In this example we ask which of 10 crystals that contain cadmium has an effective electron mass of 0.22 mₑ, within 0.01 mₑ. The effective electron mass is calculated for one candidate at a time, using r2SCAN in VASP. All structures had been relaxed beforehand, using LDA. The table below lists the band gap of each candidate, as known from earlier calculations.

```
candidate      structure  band gap (eV)
Zn2Cd2TeSe3          R3m           0.38
Mg6ZnCdO8           Cmmm           2.64
Mg6ZnCdS8           Cmmm           1.53
Al2Cd3SiO8            Cm           1.51
Ga2Cd3SiO8            Cm           1.26
Zn2Cd2Te3Se          R3m           0.76
In2Cd3SiO8            Cm           0.60
Ga2Cd3GeO8            Cm           1.03
MgZn2CdO4           Pmm2           1.26
Cd2Hg3PbSe3S3       P31m           0.66
```

To choose among the candidates, we can draw on earlier results for crystals that contain cadmium. In these, crystals with a larger band gap mostly have a larger effective electron mass. For the first run we choose Zn2Cd2Te3Se, and obtain 0.13 mₑ. We are below the target, so we look for a larger band gap. The choice falls on Ga2Cd3SiO8, with 1.26 eV, which gives 0.24 mₑ. The result lies above the target. We therefore turn to Ga2Cd3GeO8, which has a smaller band gap of 1.03 eV, and obtain 0.22 mₑ. Its value matches the target of 0.22 mₑ within the tolerance, so this crystal is the one we sought.